For SiGe (zinc blende) I look for the thickness of a hydrogen-capped film with (110) faces at which the ionisation energy comes to 4.468 eV, within 0.030 eV, using PBE calculations in CP2K 2026.2. I can only run the calculation at 3.9, 5.9, 7.8 and 9.8 Å, so I will restrict the search to these settings.

To start, I take 7.8 Å and get 4.334 eV. So far the result is too low, but one point alone does not show the direction. At 5.9 Å I obtain 4.475 eV. That is within the tolerance, so I stop here.